Among 14 crystals that contain cadmium, I searched for one with an effective electron mass within 0.020 mₑ of 0.161 mₑ, calculating the candidates one at a time with mBJ in VASP 6.6.1. I had relaxed the crystal structures with PBE before these calculations. Earlier calculations give the band gap of all candidates, as listed below.

| candidate | structure | band gap (eV) |
|---|---|---|
| Cd2B2O5 | P-1 | 4.708 |
| Zn6CdO7 | Imm2 | 2.146 |
| Zn2Cd5HgSe8 | P3m1 | 1.282 |
| Cd5HgSe3S3 | Pm | 1.654 |
| LiCdAsO4 | I-4 | 5.127 |
| Mg2ZnCdO4 | P4/mmm | 2.189 |
| HfCd2SnO6 | R3 | 3.179 |
| Mg2Cd3Te4Se | R3m | 1.609 |
| Mg3Zn4CdTe8 | Pm | 2.311 |
| Zn3Cd4Te7 | Imm2 | 1.794 |
| MgZn2CdO4 | Pm | 2.381 |
| Cd2SO4 | P2/c | 2.848 |
| Mg3Zn4CdO8 | Pm | 2.980 |
| Sr2CdP2 | Ibam | 1.734 |

For crystals that contain cadmium, earlier results indicate that a larger band gap mostly goes with a larger effective electron mass, and I chose the candidates with this in mind.

My first calculation was for Mg2ZnCdO4. The result is 0.316 mₑ. Since the result is too high, the next candidate has a smaller band gap. I chose Mg2Cd3Te4Se (1.609 eV), which gives 0.204 mₑ. The linear estimate from the last two results is a band gap of about 1.386 eV. Among the remaining crystals, Zn2Cd5HgSe8 with 1.282 eV is nearest, and its result is 0.174 mₑ. The candidate Zn2Cd5HgSe8 gives 0.174 mₑ and meets the target of 0.161 mₑ, after three runs.